**In-plane stress of FePO4 (Cmcm) as a function of biaxial strain in the (001) plane**

This section finds, by PET-OMat-S calculations in UPET, the biaxial strain in the (001) plane at which the in-plane stress of FePO4 (Cmcm) comes within 0.50 GPa of 5.37 GPa. Calculations are available only at -2, -1, +1 and +2 %.

The first run, at -2 %, gives -5.40 GPa.

It is known that more stretching needs more tensile stress. As the value so far is too low, the search continued with -1 %. The result was -2.68 GPa.

A straight line through the last two runs reaches the target at about +2.0 %. The nearest available setting is +2 %, which gives 5.15 GPa.

The deviation from the target 5.37 GPa is within the tolerance, so the search stops here.